Which of 9 films that contain magnesium has an electron affinity of 3.64 eV, within 0.06 eV? The electron affinity is calculated for one candidate at a time with PBE+D3 in CP2K. The structures used here come from an earlier relaxation with PBE.

The table lists the band gap of every candidate, taken from earlier calculations.

```
candidate	crystal structure	film	band gap (eV)
Mg2PBr(11-20)	R3m	12.7 Å	0.9
LiMgH3(11-20)	R3c	5.0 Å	3.1
MgSnO2(100)	P4/nmm	9.3 Å	1.1
MgZn3O4(11-20)	P3m1	8.2 Å	1.6
Mg5CdO6(100)	C2/m	9.2 Å	1.0
MgZnO2(100)	Pmn2_1	5.0 Å	2.2
MgTe(110)	zinc blende	16.1 Å	2.2
MgCdSe2(11-20)	P3m1	8.6 Å	2.1
Mg3Zn2O5(100)	C2/m	8.7 Å	0.0
```

The choice follows a trend seen in earlier results for films that contain magnesium: where the band gap is larger, the electron affinity is mostly smaller.

First calculated: Mg2PBr(11-20), at 4.48 eV. To bring the value down, MgZnO2(100) is taken next, with a larger band gap of 2.2 eV. It gives 3.60 eV. The target value 3.64 eV is met by this crystal, and the search stops.